### Search among films with (110) faces for a target ionisation energy

To identify which of 13 films with (110) faces had an ionisation energy of 5.94 eV within 0.10 eV, the candidates were calculated individually with PBE in CP2K. The crystal structures had been relaxed beforehand with PBEsol.

The following table records the band gap of the candidates, taken from calculations made earlier.

| candidate | crystal structure | film | band gap (eV) |
|---|---|---|---|
| NaLiCl2(110) | P4/mmm | 13.4 Å | 5.44 |
| Ti2N2O(110) | Cmc2_1 | 20.5 Å | 2.03 |
| Sn3TeSe3S2(110) | – | 8 Å, Te at the surface | 0.39 |
| ScAlN2(110) | P4/mmm | 4.3 Å | 1.12 |
| Zn2SiO4(110) | I-42d | 7.5 Å | 2.37 |
| Sc2Si2O7(110) | C2/m | 10.2 Å | 4.19 |
| ReMoTe2S2(110) | Imm2 | 10.0 Å | 0.18 |
| HgTe(110) | zinc blende | 11.5 Å | 0.44 |
| GeSe2(110) | I-42d | 12.2 Å | 1.41 |
| Pb4TeSe2S(110) | P4mm | 15.4 Å | 0.38 |
| CuBS2(110) | I-42d | 5.3 Å | 1.14 |
| InAs(110) | – | 13 Å, As at the surface | 0.58 |
| YScInN3(110) | I4mm | 7.0 Å | 0.90 |

The choice of candidates was guided by earlier results for films with (110) faces, in which the ionisation energy was mostly higher where the band gap was larger.

1. For Pb4TeSe2S(110), the first candidate, the calculated ionisation energy was 4.34 eV.
2. To raise the result, a candidate with a larger band gap was selected, namely Zn2SiO4(110) (2.37 eV). It gave 7.65 eV.
3. A linear estimate based on the last two results gave a band gap of about 1.34 eV. The candidate GeSe2(110), with 1.41 eV, was closest and resulted in 5.88 eV.

The value agreed with the target of 5.94 eV, so this crystal was taken as the one sought.